This search looks for the biaxial strain in the (0001) plane that brings the volume per atom of AlGaInAs3 (P3m1) to 24.99 Å³ (tolerance 0.09 Å³). Calculations use PBE in GPAW 26.7.0. The available settings are limited to -4.5, -3, -1.5 and 0 %, and the answer must be sought among these.

First run at 0 %: 25.60 Å³. With the value too high and knowing that stretching a crystal usually gives it more volume, we step over to −1.5 %. That run gives 25.01 Å³. Close enough to 24.99 Å³, so we're done.